This section describes a search for the pressure at which the calculated mean nearest-neighbour distance of Ni3Sn2S2 (R-3m) equals 2.315 Å within 0.001 Å. All runs used r2SCAN as implemented in the unnamed code. Runs are available at 0, 2.5, 5 and 7.5 GPa and at no other settings.

Starting at 0 GPa, we obtain 2.325 Å. The value obtained so far is too high. Since pressure usually brings the atoms closer together, the next run was made at 5 GPa, which gives 2.306 Å. A straight line through the last two runs reaches the target at about 2.6 GPa. The nearest available setting is 2.5 GPa, which gives 2.315 Å. With 2.315 Å at 2.5 GPa, the target of 2.315 Å is reached. The search took three runs.